I now ask what strain along [001] under uniaxial stress brings the volume per atom of Sr4Fe4O11 (Cmmm) to 12.04 Å³, allowing a tolerance of 0.01 Å³. To find out, I carried out a series of r2SCAN calculations in VASP 6.6.1. The available data are limited to the settings -3, -2, -1 and 0 %.

A first calculation at 0 % yields 12.11 Å³.
The value so far is too high. Since stretching a crystal usually gives it more volume, I move to -1 %, which gives 12.04 Å³.
This lies within the tolerance of the target, so I end the search here, after two runs.